The aim is to find the biaxial strain in the (0001) plane at which the volume per atom of NaSrP (P-62m) reaches 26.02 Å³, within 0.04 Å³, using PBE calculations in VASP 6.6.1. The available settings are -1, -0.5, 0, +0.5 and +1 %, and runs at settings in between are not possible.

The search begins at +0.5 %, which gives 25.85 Å³. The value so far is too low. Because stretching a crystal usually gives it more volume, the next run uses +1 %, which gives 26.05 Å³. Here the result falls within the tolerance around the target 26.02 Å³, and the search ends. Between the runs, an interpolation puts exactly 26.02 Å³ at about +0.925 %.